The aim is to identify, among 12 crystals that contain aluminium, one with a band gap of 3.65 eV (within 0.10 eV), calculating candidates one after another with PBEsol in Quantum ESPRESSO 7.5. All crystal structures were relaxed beforehand with PBE.

Already available for all candidates is the mean atomic mass, as listed here.

```
candidate            mean atomic mass (u)
ScAl2BN4 (Pm)                       20.72
Ti4Al2CN (P-6m2)                    33.93
SrZrAl2O6 (Imm2)                    32.88
AlGa2In2N5 (C222_1)                 46.61
Sc4Al2GaInO12 (R3)                  30.52
Ta3AlC2 (P6_3/mmc)                  98.98
AlGaIn2Se6 (Cm)                     80.02
AlInO3 (R3c)                        37.96
La2ScAlO6 (P4/mmm)                  44.58
Al4SbAs2N (Pm)                      49.19
Al3NiPtRu (P4mm)                    72.63
ScAl4Ga2InN8 (I4mm)                 32.45
```

Among crystals that contain aluminium, a higher mean atomic mass has mostly gone with a smaller band gap in earlier results, and the choice of candidates follows this trend.

The first candidate is SrZrAl2O6, with a calculated band gap of 3.45 eV.

Below target. Next is Sc4Al2GaInO12, chosen for its lower mean atomic mass (30.52 u), with the result 3.64 eV.

Hence this crystal is the one being looked for, and no further candidates need to be examined.